**Screening crystals that contain antimony for a target longitudinal speed of sound**

The goal is a longitudinal speed of sound of 3.15 km/s, within 0.07 km/s. We test 8 crystals that contain antimony one by one, using PBE in the unnamed plane-wave code.

Below, each candidate appears with its known mean atomic mass.

```
candidate	structure	mean atomic mass (u)
Ga4SbAsP2	Amm2	67
BaMnBiSb	I4/mmm	131
VRuSb	half-Heusler	91
In2SbP	R-3m	96
TaRuSb	half-Heusler	135
Ga6Sb2AsP3	C2	69
GaIn2SbAs2	P-3m1	95
Al2InSbP2	P3m1	59
```

In earlier results for crystals that contain antimony, a lower longitudinal speed of sound mostly comes with a higher mean atomic mass. Candidates are chosen with this in mind. For Ga4SbAsP2, the first candidate, the longitudinal speed of sound is 4.94 km/s. Since the value is too high, we try BaMnBiSb. Its mean atomic mass of 131 u is higher. The result is 3.13 km/s. It meets the target within the tolerance. The search ends after two runs.